The task is to find the biaxial strain in the (110) plane at which Mg2AgPd (P4/mmm) has a maximum zone-centre phonon frequency without LO shift of 250.81 cm⁻¹, within 1.00 cm⁻¹. I use PBE in VASP for the calculations. I can only run the calculations at 0, +1.2, +2.4 and +3.6 %, so the answer must be picked from these settings.

The first calculation is at 0 %. It gives 270.43 cm⁻¹. Because the first setting was already the last one available in its direction, a value that is too high leaves me with one side to search. I pick +1.2 % and obtain 262.95 cm⁻¹. I fit a straight line to the last two runs and read off about +3.1 %. The run at +3.6 %, the nearest available setting, gives 250.62 cm⁻¹. The result lies within the tolerance, so I am done after three runs.